## Target minimum direct gap among crystals of four elements

Calculations with HSE06 in the unnamed plane-wave code were made, one candidate at a time, to find which of 12 crystals of four elements had a minimum direct gap of 4.20 eV within 0.10 eV. Relaxation of the structures had been done with r2SCAN, ahead of the calculations listed here.

Known values of the mean atomic mass for the candidates were as follows:

```
candidate           mean atomic mass (u)
InPSe2S2 (C2)                       61.3
ZrTiPb2O6 (Fm-3m)                   64.9
Sc2AlIn2N5 (C2/m)                   41.7
Al3GaInSb5 (R3m)                    87.4
TaNbAs2O10 (Pm)                     41.7
ZnAg2GeTe4 (I-4)                   108.0
LiGa2CuTe4 (I-42m)                  90.0
AlGa2Sb2As (Imm2)                   80.8
AlGa4As2P3 (R3m)                    54.9
Mg2GeSnO6 (C2/m)                    33.6
Cu2GePbS4 (I-4)                     66.9
Sb4PIO4 (C2/m)                      70.9
```

Earlier results for crystals of four elements showed that those with a higher mean atomic mass mostly had a smaller minimum direct gap. This guided the choice of candidates.

InPSe2S2 came first and gave a minimum direct gap of 3.07 eV.

This was too low, so a crystal with a lower mean atomic mass came next: TaNbAs2O10, whose mean atomic mass was 41.7 u. It gave 2.16 eV.

With TaNbAs2O10, the result moved away from the target despite its mean atomic mass. The rule of thumb did not hold here, and the search went on. Since the value fell short of the target, Mg2GeSnO6, with its lower mean atomic mass of 33.6 u, was taken next, giving 4.22 eV.

The crystal sought had been found, after three runs.